The question addressed is which biaxial strain in the (001) plane brings the density of LaNiSi (I4_1md) to 6.13 g/cm³, within 0.01 g/cm³. Answers are obtained from r2SCAN calculations carried out in VASP. Within this study, a crystal can be evaluated at -4.5, -3, -1.5 and 0 % only.

The search begins at -3 %, where the result is 6.32 g/cm³.

So far the value is too high. It is known that stretching a crystal usually lowers its density. The search therefore moves to 0 %, and the result is 6.13 g/cm³.

With 6.13 g/cm³ at 0 %, the target of 6.13 g/cm³ is met. The search required two runs.